The task is to find the pressure at which the mean nearest-neighbour distance of SrTa2Bi2O9 (I4/mmm) reaches 2.092 Å, to within 0.001 Å. Calculations with PBEsol in VASP 6.6.1 are used to answer it. Runs are limited to 0, 2, 4 and 6 GPa, and no intermediate settings are available.

We began at 0 GPa, which gives 2.104 Å. The value so far is too high. Since pressure usually brings the atoms closer together, the next setting is 4 GPa, on the side this indicates. It gives 2.092 Å. The result is within tolerance of the target of 2.092 Å, and the search closes here.